Using GPAW with r2SCAN, we calculate the band gap of 11 crystals that contain gallium, one at a time, until one reaches 3.419 eV within 0.100 eV. Before the calculations, the structures were relaxed using PBEsol. Each candidate's mean atomic mass is already available, as shown below.

| candidate | structure | mean atomic mass (u) |
|---|---|---|
| GaInBi2 | P-4m2 | 150.63 |
| Ga2InAsN2 | P3m1 | 59.53 |
| LiGaS2 | I-42d | 35.20 |
| GaTlTeSe | Fmmm | 120.17 |
| Al2Ga4AsP5 | Cm | 46.89 |
| GaInN2 | P-4m2 | 53.14 |
| Ga3InO6 | R3 | 42.00 |
| Ga4CO4 | Cmc2_1 | 39.43 |
| GaAlAs2 | F-43m | 61.64 |
| Al4GaP5 | Imm2 | 33.25 |
| Ga4In2Sb4AsP | P3m1 | 91.79 |

We are guided by a trend from earlier results for crystals that contain gallium: a higher mean atomic mass mostly comes with a smaller band gap. LiGaS2 comes first, and its band gap is 3.701 eV. The value is above the target. The next candidate should have a higher mean atomic mass. Ga3InO6 has 42.00 u, and it gives 2.806 eV. The result is below the target. Next is Ga4CO4, with a lower mean atomic mass of 39.43 u, giving 3.350 eV. With this result the crystal meets the target of 3.419 eV, and we stop after three runs.